Our task is to find the pressure at which Al2Sb4As3P3 (P3m1) has a change in volume per atom of -2.942 %, within 0.400 %. Calculations with PET-OMAD-S+D3(BJ), run in UPET 0.3.1, will answer it. We can carry out runs at 1, 2, 3 and 4 GPa and at no other settings.

At 3 GPa, the starting point, the result is -8.694 %. We are below the target, and one run cannot show the way. A second run, at 1 GPa, gives -3.126 %. This is within the tolerance, and the search ends here after two runs.